Looking among crystals of space group Cmmm for one with a given maximum zone-centre phonon frequency without LO shift

The question is which of 16 crystals of space group Cmmm has a maximum zone-centre phonon frequency without LO shift of 846.7 cm⁻¹, within 20.0 cm⁻¹. The maximum zone-centre phonon frequency without LO shift is calculated with PET-OMat-S in UPET 0.3.1, one candidate at a time.

Here is the mean nearest-neighbour distance for each candidate, taken from earlier calculations:

```
candidate    mean nearest-neighbour distance (Å)
Nb3VO8                                    2.0325
NbCrS4                                    2.3736
InMoO4                                    2.0021
Al6NiRh2Ru3                               2.5684
MnPd7                                     2.7449
TiTa3Ru4                                  2.6889
Nb2Cr3WN6                                 2.1008
Ti2AlGa                                   2.8098
CaCd2S3                                   2.6132
Li6ICl5                                   2.5365
MoS2O9                                    1.6913
Cu3Ru                                     2.4776
MnSiO4                                    1.8197
Al8CoNi5Cu2                               2.5033
NiCu9Pt2                                  2.5503
Co2NiMo3                                  2.6277
```

Earlier results for crystals of space group Cmmm show that those with a larger mean nearest-neighbour distance mostly have a lower maximum zone-centre phonon frequency without LO shift, which helps guide the choice.

I began with Al8CoNi5Cu2 and got a maximum zone-centre phonon frequency without LO shift of 352.7 cm⁻¹. To bring the value up, MoS2O9 is next, as its mean nearest-neighbour distance is smaller (1.6913 Å). The result is 858.2 cm⁻¹. With that, the search is over, since this crystal meets the target within tolerance.